Search over pressure for a target mean nearest-neighbour distance of LaNbAlPbO6 (F-43m)

Which pressure gives LaNbAlPbO6 (F-43m) a mean nearest-neighbour distance of 2.0740 Å within 0.0040 Å? Calculations with PBE in the unnamed plane-wave code answer this. Runs are restricted to 0, 5, 10 and 20 GPa, with no intermediate settings possible.

The search begins at 0 GPa, with a result of 2.1051 Å. The value so far is too high. Since pressure usually brings the atoms closer together, the next run uses 10 GPa, which gives 2.0657 Å. Since the target falls between the values at 0 GPa and 10 GPa, 5 GPa is tried next and gives 2.0842 Å. No setting meets the target. Adjacent settings 5 GPa and 10 GPa give results on either side of 2.0740 Å, neither within the tolerance. With 2.0657 Å, 10 GPa is the closer of the two. A linear estimate between them places the target at about 7.8 GPa.